The candidates are 13 crystals of the NiAs type. The goal is a lattice parameter a of 3.1997 Å, within 0.0600 Å. Each candidate is calculated separately with LDA in VASP. The table below gives the known mean atomic mass of each candidate.

| candidate | mean atomic mass (u) |
|---|---|
| AgRu | 104.5 |
| BeSe | 44.0 |
| CrP | 41.5 |
| RuSi | 64.6 |
| PbC | 109.6 |
| TiS | 40.0 |
| MnBi | 132.0 |
| CoAg | 83.4 |
| CuSn | 91.1 |
| PdSi | 67.3 |
| PdSb | 114.1 |
| GeTe | 100.1 |
| TiO | 31.9 |

For crystals of the NiAs type, earlier results show a trend. Where the mean atomic mass is higher, the lattice parameter a is mostly larger. The choice of candidates follows this trend.

The first calculation is for RuSi. The lattice parameter a is 3.2965 Å. This result is too high. The next candidate therefore has a lower mean atomic mass. It is BeSe, with a mean atomic mass of 44.0 u. Its result is 3.4619 Å. The rule of thumb fails for BeSe, whose result moved away from the target. This shows that the mean atomic mass does not explain everything. The search proceeds. Since the value is too high, the next crystal needs a lower mean atomic mass. TiO has a mean atomic mass of 31.9 u. Its calculated value is 2.7981 Å. Fitting a straight line to the last two results gives a mean atomic mass of about 39.2 u. Of the candidates left, TiS is closest, with 40.0 u. It yields 3.1864 Å. This crystal is the one that was looked for. The search ends here.